**In-plane stress of Ti2NbCo8Cu (Pmm2) as a function of biaxial strain in the (001) plane**

For Ti2NbCo8Cu (Pmm2), the in-plane stress should be 3.80 GPa, within 0.70 GPa. Which biaxial strain in the (001) plane gives this? PBEsol calculations in VASP are used to find out. The available settings are -2, -1, +1 and +2 %, and no others.

First run: -2 %. Result: -7.99 GPa.

At this point the value is too low. The next setting follows from a known fact: more stretching needs more tensile stress. So we take +1 %. This gives 3.59 GPa. This is within the tolerance. The search ends.